To find a crystal with a volume per atom of 24.78 Å³ (within 0.30 Å³) among 13 crystals of space group Pmm2 that contain sulfur, I ran PBEsol calculations in the unnamed code, one candidate after another.

The mean atomic mass of each candidate, which was already available, is shown in the table that follows.

```
candidate   mean atomic mass (u)
Zr2ZnPbS6                  64.74
ZnHgSeS                    94.25
LaNbPb2S5O                 82.25
BeCdSeS                    58.11
SrZr2PbS6                  66.96
Sr2InPS6                   51.34
HgPb3Te3S                 154.63
Zn3HgTe3S                 101.45
CdPbTeS                   119.82
Zn4Te3S                    84.55
MgZn5S6                    45.30
Ta2NbPS10                  57.60
Zn4SeS3                    54.58
```

Past results for crystals of space group Pmm2 that contain sulfur show the mean atomic mass and volume per atom rising together for the most part, with a higher mean atomic mass generally meaning a larger volume per atom. That shaped the order of the search. First up was Zn4SeS3, at 19.95 Å³. The value falls short, which calls for a higher mean atomic mass. Zn3HgTe3S, with 101.45 u, gave 27.09 Å³. A linear estimate from the last two points suggests a mean atomic mass of roughly 86.29 u. The closest remaining candidate is Zn4Te3S at 84.55 u, which gave 25.52 Å³. Fitting a straight line to the last two results gives a mean atomic mass of 76.58 u or so for the target. Among the rest, LaNbPb2S5O is closest at 82.25 u, and its value came to 25.23 Å³. Too high, so I moved to a crystal with a lower mean atomic mass, namely SrZr2PbS6 (66.96 u), which gave 24.93 Å³. This crystal fits the target, so no further candidates needed checking.